Which of 9 crystals of space group P-6m2 has a density of 4.807 g/cm³, to within 0.100 g/cm³? The density is calculated for one candidate at a time, with WC in SIESTA 5.4.2. Each candidate is listed below together with its mean atomic mass, which is known in advance.

| candidate | mean atomic mass (u) |
|---|---|
| La2Be3As4 | 67 |
| SnBiF | 116 |
| Nb4N2O | 59 |
| Mg2ScSe3F | 50 |
| Nb4Sb2O | 90 |
| Zn5Ga | 66 |
| Al3Ag | 47 |
| Nb4As2O | 77 |
| Nb4P2O | 64 |

In earlier results for crystals of space group P-6m2, crystals with a higher mean atomic mass have usually had a higher density. The search makes use of this trend. We start with Nb4P2O. Its density is calculated to be 6.867 g/cm³. Since the value is too high, we try Al3Ag, whose mean atomic mass is lower at 47 u. The result is 4.776 g/cm³. This is the crystal we were looking for, so the search stops here.